At which biaxial strain in the (001) plane does ScNbPb2O6 (Amm2) have a volume per atom of 13.82 Å³, within 0.02 Å³? The calculations below, done with MS2 in VASP, answer this. We can only run the calculations at -1.5, -1, -0.5 and 0 %.

The first run, at 0 %, gives 13.93 Å³. The value so far is too high. Since stretching a crystal usually gives it more volume, the next run was -1 %, which gave 13.77 Å³. The linear estimate from the last two runs is about -0.69 %. The closest setting available is -0.5 %, giving 13.85 Å³. The search ends without a setting inside the tolerance. -1 % and -0.5 % are neighbours, and 13.82 Å³ falls between their results, yet both miss it. -0.5 % comes closest with 13.85 Å³. Interpolating linearly between the two gives about -0.69 % for 13.82 Å³.